Adjusting the share of Si replaced by Ge to reach a set lattice parameter c in Zr2TiPdSi4 (Pm)

To establish the share of Si replaced by Ge that gives Zr2TiPdSi4 (Pm) a lattice parameter c of 6.4266 Å (tolerance 0.0010 Å), a series of PET-OMAD-S calculations was performed with UPET. Runs are available at 0, 6.25, 12.5 and 25 % and at no other settings.

We began at 0 %, which yielded 6.4228 Å. An extreme setting was used for the first run, and its value fell short of the target. The remaining candidates therefore all lay to one side of it. Moving to 12.5 % gave 6.4360 Å. A linear estimate based on the last two runs places the target near 3.6 %. We therefore calculated at 6.25 %, the closest available setting, and obtained 6.4265 Å. The result is within the tolerance, and no further runs were needed. In total the search took three runs.